# Finding the strain along [0001] under uniaxial stress that gives Ti4CrAlN2 (P-6m2) a chosen volume per atom

What strain along [0001] under uniaxial stress brings the volume per atom of Ti4CrAlN2 (P-6m2) to 12.93 Å³? We accept anything within 0.01 Å³ and find it with MACE-MPA-0 calculations in MACE 0.3.16. Keep in mind that runs are possible only at -0.5, 0, +0.5 and +1 %, and at no other setting.

First we try 0 %. The result is 12.85 Å³. The result is too low. It helps to recall that stretching a crystal usually gives it more volume. Following that, we try +0.5 %, which gives 12.89 Å³.

Putting a straight line through the last two results puts the target at roughly +1.00 %. The closest setting is +1 %, and there we get 12.93 Å³. That falls within the tolerance, so we are done.